Among 15 crystals that contain sulfur, we want one with a band gap of 4.07 eV, give or take 0.10 eV. The calculations use PBE0 in the unnamed plane-wave code and treat one candidate per run.

We already have the mean atomic mass for all candidates, as listed here.

| candidate | structure | mean atomic mass (u) |
|---|---|---|
| LiHS | Ama2 | 13.34 |
| GeS2 | P4_2/nmc | 45.58 |
| CdS | rock salt | 72.23 |
| Ag2S | Cmcm | 82.60 |
| WS2 | R3m | 82.65 |
| CdS | wurtzite | 72.23 |
| TiS2 | CdI2 type | 37.33 |
| SiS2 | I-42d | 30.74 |
| SnS2 | CdI2 type | 60.94 |
| SiS2 | Ibam | 30.74 |
| CuInS2 | chalcopyrite | 60.62 |
| Na2S | antifluorite | 26.01 |
| CaS | rock salt | 36.07 |
| PbS | WC type | 119.63 |
| CdS | zinc blende | 72.23 |

The search is guided by a trend seen in earlier results for crystals that contain sulfur. Those with a higher mean atomic mass mostly have a smaller band gap. Our first calculation, for TiS2, gives a band gap of 1.25 eV. The result is below the target. We move to a crystal with a lower mean atomic mass, LiHS at 13.34 u, and obtain 5.39 eV. Fitting a straight line to the last two results places the target at a mean atomic mass of about 20.99 u. Na2S, at 26.01 u, is the closest of those left, and its result is 4.17 eV. That settles it after three runs: this crystal is the one we were looking for.